# Identifying a crystal with the target net spin moment per atom among crystals of space group Pmmm that contain oxygen

To find a net spin moment per atom of 0.383 μB within 0.040 μB among 10 crystals of space group Pmmm that contain oxygen, candidates are calculated one at a time with PBEsol in Quantum ESPRESSO.

Values of density of states near the Fermi level for all candidates, taken from earlier calculations, are as follows.

```
candidate  DOS within 0.2 eV of the Fermi level (states/eV per atom)
SrCaMn2O5                                                       0.12
CdFePb2O4                                                       0.29
Mn4Fe4CO                                                        1.09
Cd4Fe4CO                                                        0.86
Ba2CaFeO4                                                       0.27
Sr2CaFeO4                                                       0.24
SrCaCr2O5                                                       0.65
CaFePb2O4                                                       0.26
Zn4Fe4CO                                                        0.74
Fe4Co4CO                                                        0.68
```

Among crystals of space group Pmmm that contain oxygen, a higher density of states near the Fermi level has mostly gone with a larger net spin moment per atom in earlier results. The choice is guided by this.

1. First, Ba2CaFeO4 is calculated, giving 0.434 μB.
2. Since the result is too high, we turn to a lower density of states near the Fermi level and take CaFePb2O4 (0.26 states/eV per atom). It gives 0.415 μB.

This is the crystal sought, and the search ends.